The aim is to find the thickness of a film with (11-20) faces that brings the ionisation energy of InCdSbS (R3m) to 5.162 eV with a tolerance of 0.020 eV. Calculations are carried out at the LDA level in VASP 6.6.1. All structures had been optimised with r2SCAN before the present calculations. The settings considered here are limited to 4.4, 6.6, 8.8 and 11 Å.

At 6.6 Å, the first run returns 5.343 eV.

As the result lies above the target and the direction of change is not yet known, a second calculation is carried out at 8.8 Å. It gives 5.328 eV.

Although the last step approached the target, it fell short, so a run further on, at 11 Å, is made. This yields 5.154 eV.

The target is reproduced within the tolerance, and the search terminates at this point.